## Biaxial strain in the (0001) plane as a control on the mean nearest-neighbour distance of K4ZnP2 (R-3m)

Which biaxial strain in the (0001) plane gives K4ZnP2 (R-3m) a mean nearest-neighbour distance of 2.8277 Å, within 0.0010 Å, is the question here, and calculations with PBEsol in GPAW 26.7.0 settle it. Only the settings 0, +1.5, +3 and +4.5 % enter the calculations, so the answer must come from among them.

The first run, at 0 %, gives 2.8051 Å. The value so far is too low. Since stretching a crystal usually moves its atoms apart, the search moves to +3 %, which gives 2.8202 Å. A linear estimate places the target at about +4.5 %. Taking the nearest available setting, +4.5 %, we obtain 2.8283 Å. This is within the tolerance of the target value, so the search ends.